For GaP (wurtzite), the share of Ga replaced by B is varied until the mean nearest-neighbour distance equals 2.00 Å within 0.02 Å. Each run uses r2SCAN in the unnamed code. For this search, runs are limited to 0, 33.3, 50, 83.3 and 100 %.

Starting point: 100 %, with a result of 1.96 Å.

The first run used the outermost setting and gave a value that is too low. Only settings on one side remain, so the next run uses 50 %. It gives 2.07 Å.

Fitting a straight line to the last two results puts the target near 82 %. The run is made at 83.3 %, the nearest available setting, and gives 2.00 Å.

This is within the tolerance of the target, and the search stops after three runs.